The question was which of 14 crystals of space group P4/mmm that contain oxygen has a density of 5.6 g/cm³, within 0.1 g/cm³. The density had to be calculated with PBEsol in VASP 6.6.1 for one candidate at a time. The mean atomic mass is already known for every candidate and is listed below:

```json
[
  {"candidate": "Ba3ZrRu2O9", "mean atomic mass (u)": 57},
  {"candidate": "KScRu2O6", "mean atomic mass (u)": 38},
  {"candidate": "KNaNb2O6", "mean atomic mass (u)": 34},
  {"candidate": "CaSc2ZrO6", "mean atomic mass (u)": 32},
  {"candidate": "TiCdSeO2", "mean atomic mass (u)": 54},
  {"candidate": "Yb2TiSnO6", "mean atomic mass (u)": 61},
  {"candidate": "Ba2TiRuO6", "mean atomic mass (u)": 52},
  {"candidate": "Ba2ScNbO6", "mean atomic mass (u)": 51},
  {"candidate": "Re2WO9", "mean atomic mass (u)": 58},
  {"candidate": "Ba3Ti2SnO9", "mean atomic mass (u)": 51},
  {"candidate": "YAlBi2O6", "mean atomic mass (u)": 63},
  {"candidate": "KRu2BiO6", "mean atomic mass (u)": 55},
  {"candidate": "LiLaTi2O6", "mean atomic mass (u)": 34},
  {"candidate": "Ba2TiTaO6", "mean atomic mass (u)": 60}
]
```

Earlier results for crystals of space group P4/mmm that contain oxygen show that those with a higher mean atomic mass mostly have a higher density. I used this to guide the choice of candidates.

I began with YAlBi2O6, whose density came out as 7.9 g/cm³. Since this exceeds the target, I turned to a crystal with a lower mean atomic mass, namely KScRu2O6 (38 u), and obtained 5.6 g/cm³. This crystal is therefore the one sought, found after two runs.